This page tracks a search through 14 crystals that contain indium for a volume per atom of 32.3 Å³ within 0.5 Å³, with each candidate calculated separately in VASP at the RPBE level.

For guidance, the table below gives the known mean atomic mass of each candidate.

```
candidate,structure,mean atomic mass (u)
InP,zinc blende,73
HfIn4SiO6,C2,63
InHg,rock salt,158
HfIn4SiO6,P1,63
In3As,Cu3Au type,105
InSb,I-4m2,118
InPd,CsCl type,111
HfIn4SiO6,P312,63
InP,wurtzite,73
GdIn3,Cu3Au type,125
InP,rock salt,73
InBi,P4/nmm,162
InTe,rock salt,121
InPd,rock salt,111
```

For crystals that contain indium, earlier results suggest that the mean atomic mass and the volume per atom mostly rise together, so those with a higher mean atomic mass tend to have a larger volume per atom. This guides the choice. The search begins with InPd (rock salt), at 21.5 Å³. Below target. The next choice is InHg, with a higher mean atomic mass of 158 u. Its result is 31.3 Å³. Below target. A candidate with a higher mean atomic mass is taken: InBi, mean atomic mass = 162 u, giving 32.3 Å³. This crystal therefore fulfils the search, which ends after three runs.